# Matching a desired density of states near the Fermi level within a set of crystals that contain titanium

Among 12 crystals that contain titanium, I looked for one with a density of states near the Fermi level of 1.04 states/eV per atom within 0.04 states/eV per atom, calculating the density of states near the Fermi level with PBEsol in VASP for one candidate at a time. Table 1 lists the volume per atom of each candidate, taken from earlier calculations.

| candidate | volume per atom (Å³) |
|---|---|
| TiV (Pmmn) | 14.71 |
| HfTi (Cm) | 19.16 |
| TiTaMo2 (Heusler) | 15.84 |
| Ba2TiNbO6 (Fm-3m) | 13.13 |
| Ti2CuAuSi4 (P-4m2) | 14.18 |
| Ti2SiGe (Pmmm) | 14.85 |
| TiCu4Pt (F-43m) | 12.50 |
| Ti2GaAgO6 (P4/mmm) | 11.11 |
| Ti3MoN2 (Imm2) | 12.19 |
| Ti2Mo3 (C2/m) | 15.42 |
| TiNb2CN2 (Amm2) | 10.52 |
| TiRu (WC type) | 14.54 |

For crystals that contain titanium, previous results indicate that the density of states near the Fermi level is mostly higher when the volume per atom is larger. This guided my selection.

I began with Ti3MoN2 and found a density of states near the Fermi level of 0.70 states/eV per atom.

Since the result is below the target, the next candidate was Ti2CuAuSi4, with a larger volume per atom of 14.18 Å³. This gave 0.47 states/eV per atom.

With Ti2CuAuSi4, the value went the wrong way, despite the rule of thumb. I conclude that the volume per atom is not all that counts, and I continued with the remaining candidates. With the result too low, I selected HfTi, which has a larger volume per atom of 19.16 Å³. It yielded 1.04 states/eV per atom.

This agrees with 1.04 states/eV per atom within the tolerance, so no further candidates needed to be examined.